ZrHfSe2S2 (single layer): matching a target ionisation energy through the biaxial strain in its plane

In this example we wanted to know at which biaxial strain in its plane the ionisation energy of ZrHfSe2S2 (single layer) reached 6.037 eV, within 0.010 eV. We answered this with PBEsol calculations in CP2K. We could only run calculations at 0, +1, +2 and +3 %, so we limited the search to these settings.

Our first run was at +1 %. It gave 5.941 eV. The result was too low. With only one point we could not know which way to go, so a second run at +2 % followed. It gave 6.039 eV. That result fell within the tolerance of the target, and we ended the search after two runs. For reference, interpolation between the runs suggested that exactly 6.037 eV lay at about +1.98 %.